This section searches for the strain along [110] under uniaxial stress that brings the density of InTe (rock salt) to 6.663 g/cm³, to within 0.004 g/cm³, using r2SCAN calculations in VASP 6.6.1. For this question the available settings are -2, -1, 0, +1 and +2 %. No other values can be computed.

The result of the first run, at 0 %, is 6.654 g/cm³. It is known that stretching a crystal usually lowers its density. As the value obtained so far is too low, the search moves to -1 %, and the result there is 6.674 g/cm³. Since the results for -1 % and 0 % bracket 6.663 g/cm³ but neither is within the tolerance, no available setting meets the target. The closest result, 6.654 g/cm³, comes from 0 %. A linear estimate between the two puts the target at approximately -0.5 %.